## Adjusting the strain along [100] under uniaxial stress to obtain a given uniaxial stress in Mn3Pt (P-4m2)

At which strain along [100] under uniaxial stress does the uniaxial stress of Mn3Pt (P-4m2) come to −2.377 GPa, within 0.300 GPa? I answered this with calculations using PBEsol in VASP 6.6.1. Only -1.6, -0.8, +0.8 and +1.6 % can be used as settings.

At +1.6 %, the first calculation yields 2.728 GPa. I found the value to be too high. As more stretching needs more tensile stress, the next setting to try was −0.8 %, and it gave −1.327 GPa. Drawing a straight line through the two most recent results puts the target at roughly −1.42 %. The nearest setting I can use is −1.6 %. It gives −2.573 GPa. The value is within the tolerance, so the search was complete after three runs.